Target: a band gap of 6.3 eV, within 0.2 eV. Candidates: 13 crystals that contain aluminium. Method: AM05 in Quantum ESPRESSO 7.5, one candidate per run. The following table lists the candidates with their mean atomic masses, which are known beforehand.

```
candidate   structure  mean atomic mass (u)
TaAlO4          I-4m2                    45
Zr3Al      Cu3Au type                    75
YAlN2          P4/mmm                    36
AlN          wurtzite                    20
GaAlAs2          P3m1                    62
Al2CoAg       Heusler                    55
LiAlO2           R-3m                    16
AlGaIn2S6       P-6m2                    52
Al2CuAg         P-3m1                    56
AlRu3           Pm-3n                    83
Mg3Al      Cu3Au type                    25
AlCo        CsCl type                    43
Al2CO            R-3m                    20
```

For crystals that contain aluminium, earlier results indicate that a higher mean atomic mass mostly goes with a smaller band gap. The next candidate is chosen on this basis. The first candidate is AlRu3. Its band gap comes out as 0.0 eV. Below target. Next is AlN, with a lower mean atomic mass (20 u). Result: 4.0 eV. The result falls short of the target. The next candidate has a lower mean atomic mass: LiAlO2 (16 u), which gives 6.2 eV. This is the required crystal. The search is complete after three runs.